We determine, with PBEsol calculations in Quantum ESPRESSO, the biaxial strain in the (001) plane that brings the volume per atom of Rb2PdF6 (Fm-3m) to 17.208 Å³ within 0.030 Å³. The available settings are limited to -3, -2, -1 and 0 %.

The search begins at 0 %, with a result of 17.417 Å³.
The value so far is too high. Since stretching a crystal usually gives it more volume, the next setting is -2 %, which gives 17.005 Å³.
A straight line through the two latest runs meets the target at roughly -1.0 %. The next run is therefore at -1 %, the nearest available setting, giving 17.215 Å³.
The target value 17.208 Å³ is reached within the tolerance, which ends the search.